Target: a birefringence of -0.060 for Ga2O3 (R-3c), with a tolerance of 0.003. The setting to vary is the biaxial strain in the (0001) plane, and the calculations use r2SCAN in the unnamed code. Only the settings -2.4, -1.2, 0, +1.2 and +2.4 % are available, so the search is limited to these values.

Run one is at 0 %. It gives -0.029.

That is too high. One run does not show which way to go, so a second run follows at +1.2 %. It gives -0.045.

From the last two runs, a linear estimate points to +2.3 %. Rounding to the nearest available setting, we run at +2.4 % and obtain -0.059.

The value lies within the tolerance of the target, so no further runs are needed.